### Selection of crystals that contain titanium by elastic constant C44

Calculations with PET-MAD-S 1.6+D3(BJ) in UPET are used to search 10 crystals that contain titanium for an elastic constant C44 of 18 GPa, within 3 GPa. One candidate is calculated at a time. Earlier calculations provide the formation energy for each candidate. These values are given in the following table.

| candidate | structure | formation energy (eV/atom) |
|---|---|---|
| TiPbCl6 | R3 | -1.70 |
| TiSn3Se4S4 | P3m1 | -0.72 |
| Rb4TiPtCl12 | P-3m1 | -1.84 |
| TiSnSe3S | P3m1 | -0.90 |
| Zr3TiSe4S4 | P3m1 | -1.64 |
| TiSnS4 | I-4 | -0.89 |
| Ti2PdPtSiGe | P-4m2 | -0.82 |
| TiAsCl | P3m1 | -1.13 |
| Rb4TiPtBr12 | P-3m1 | -1.62 |
| Ti2Pt2SiGe | P-4m2 | -1.00 |

Earlier results for crystals that contain titanium show that those with a higher formation energy mostly have a higher elastic constant C44. This guides the choice of the next candidate.

The first candidate is TiPbCl6, whose elastic constant C44 comes out as 6 GPa.

The result lies below the target, so Rb4TiPtBr12 is taken next because of its higher formation energy of -1.62 eV/atom. It gives 2 GPa.

Contrary to the rule of thumb, the result for Rb4TiPtBr12 is further from the target than before. This shows that the formation energy is not all that matters, and the search goes on. To raise the result, the next crystal has a higher formation energy: TiAsCl, at -1.13 eV/atom. Its calculation gives 17 GPa.

This crystal meets the target of 18 GPa within the tolerance and is the one sought.